The question addressed here is at which biaxial strain in the (10-10) plane the band gap of Se (P3_221) reaches 0.576 eV, within 0.010 eV, and it is answered by PBE+D3(BJ) calculations in VASP. Calculations are available only at -1.6, -0.8, 0, +0.8 and +1.6 %, so the answer can be given only in terms of these settings.

The first run, at 0 %, gives 0.450 eV. This value is below the target, and to find out which way to proceed a second run is made at +0.8 %, which gives 0.389 eV. The last two runs, joined by a straight line, suggest that the target lies at about −1.65 %. The next run therefore uses −1.6 %, the nearest setting available, and gives 0.571 eV. With this value inside the tolerance, the search is complete, having taken three runs in total.